This section determines the shear strain between [001] and [100] for which the mean nearest-neighbour distance of Si7GeSn2 (Imm2) is 2.445 Å within 0.001 Å. All runs use GFN1-xTB in tblite 0.8.0. Runs are available at 0, +1.5, +3 and +4.5 % and at no intermediate or further settings.

At 0 %, the first calculation gives 2.453 Å. With the first run at the edge of the range giving too high a value, the search could only move in one direction. +1.5 % was therefore used next and gave 2.450 Å. A straight line through the last two runs reaches the target at about +4.0 %. The nearest available setting is +4.5 %, which gives 2.444 Å. This meets the target within the tolerance. The search stops here, with three runs made in total.